Screening crystals that contain calcium for a given Young's modulus

Which of 13 crystals that contain calcium has a Young's modulus of 188 GPa, within 10 GPa? We answer this by calculating the Young's modulus of one candidate after another with PBE in GPAW.

Earlier calculations give the volume per atom for every candidate, as listed in the following table.

```
candidate         structure  volume per atom (Å³)
CaV2O6                Fm-3m                 11.68
Sr7Ca                 Fm-3m                 53.06
CaSnTe2              P4/mmm                 32.95
CaMgRh4O8             F-43m                 12.29
BaCaHf2O6              Pmm2                 14.62
CaCdSeS                Pmm2                 30.51
CaTa2O6               Fm-3m                 13.88
CaMg2Bi2              P-3m1                 30.68
CaY2Se4              spinel                 30.95
CaSiO3     cubic perovskite                  9.47
CaO               rock salt                 14.16
BaCa2F6                Immm                 16.10
CaMoGeO6               P312                 12.76
```

Among crystals that contain calcium, a larger volume per atom mostly goes with a lower Young's modulus, according to earlier results. The search uses this trend.

CaCdSeS is calculated first and gives a Young's modulus of 24 GPa. This is below the target, so a crystal with a smaller volume per atom is next: CaV2O6, with 11.68 Å³. It gives 267 GPa. A straight line through the two most recent results meets the target at a volume per atom near 17.80 Å³. The nearest remaining candidate, BaCa2F6 with 16.10 Å³, gives 71 GPa. From the last two results, a linear estimate suggests a volume per atom of about 13.46 Å³. Among the remaining crystals, CaTa2O6 (13.88 Å³) is closest, and its value is 275 GPa. Being above the target, the result calls for a larger volume per atom. The next candidate, BaCaHf2O6 at 14.62 Å³, gives 191 GPa. This matches the target of 188 GPa, so the search ends with this crystal.